For 11 crystals that contain mercury I look for a transverse speed of sound of 1.81 km/s, allowing 0.02 km/s. The transverse speed of sound is calculated in LAMMPS with Stillinger-Weber, one candidate after another. Earlier calculations give the following values of mean nearest-neighbour distance for the candidates.

| candidate | mean nearest-neighbour distance (Å) |
|---|---|
| CdHg2Te2S (Imm2) | 2.68 |
| HgCdSe2 (P6_3mc) | 2.62 |
| ZnHgS2 (P-4m2) | 2.40 |
| Zn4HgS5 (I-4m2) | 2.37 |
| Hg5Te3Se2 (Cm) | 2.70 |
| Zn5HgTe6 (Pm) | 2.65 |
| Zn7Hg2Te6S3 (Cm) | 2.52 |
| Zn3Hg2SeS4 (R3m) | 2.39 |
| Cd2Hg2SeS3 (Cm) | 2.54 |
| Zn2HgSe2S (I-4m2) | 2.45 |
| Hg3SeS2 (I-4m2) | 2.56 |

Among crystals that contain mercury, a larger mean nearest-neighbour distance has mostly gone with a lower transverse speed of sound in earlier results. I let this guide which candidate to try.

The first candidate is Zn7Hg2Te6S3, and its transverse speed of sound comes out as 2.08 km/s.

Since the result lies above the target, I choose a candidate with a larger mean nearest-neighbour distance. It is HgCdSe2 (2.62 Å), and the result is 1.87 km/s.

From the last two results, a straight line points to a mean nearest-neighbour distance of about 2.65 Å. I take Zn5HgTe6, whose mean nearest-neighbour distance of 2.65 Å is the closest remaining, and get 1.80 km/s.

This is the crystal I was looking for.